At which thickness of a film with (001) faces does TiO2 (Pnma) have an electron affinity of 3.838 eV, to within 0.005 eV? We address this with r2SCAN calculations in the unnamed code. Calculations could be carried out at 4.5, 9, 13.5 and 18 Å and at no other settings.

Run one is at 13.5 Å, with a result of 3.829 eV. This is too low. One run does not show which direction to go, so a second run is made at 4.5 Å. It gives 4.066 eV. Since the target falls between the values at 4.5 Å and 13.5 Å, we run at 9 Å. This gives 3.841 eV. The result is within the tolerance. No further runs are needed.